# Finding the shear strain between [110] and [001] that gives AlNi (CsCl type) the wanted mean nearest-neighbour distance

At which shear strain between [110] and [001] does the mean nearest-neighbour distance of AlNi (CsCl type) reach 2.4669 Å, within 0.0030 Å? We answer this with calculations using PBEsol in GPAW. For this question, the runs are limited to 0, +1.5, +3 and +4.5 %. Other settings cannot be computed here.

We start at 0 % and get 2.4824 Å.

Here is what we know so far: the first run used the end of the range, and its value is too high. The remaining settings all lie on one side of it. Trying +1.5 % next, we get 2.4649 Å.

That is close enough to the target of 2.4669 Å, so the search stops here after two runs.

For exactly 2.4669 Å, interpolation between the runs gives a setting of about +1.33 %.